# Finding the pressure that gives Sc7InN8 (P2/m) the wanted lattice parameter c

Let's find which pressure brings the lattice parameter c of Sc7InN8 (P2/m) to 10.53 Å, within 0.01 Å. The calculations use PET-OMat-S in UPET. The set of possible runs is limited to 0, 3, 6 and 12 GPa.

Our first setting is 0 GPa, and it gives 10.64 Å. The current value is too high. It is known that pressure usually shortens the lattice parameters. Following that, the next setting is 6 GPa, with a result of 10.53 Å. That is within the tolerance, so the search ends here, after two runs.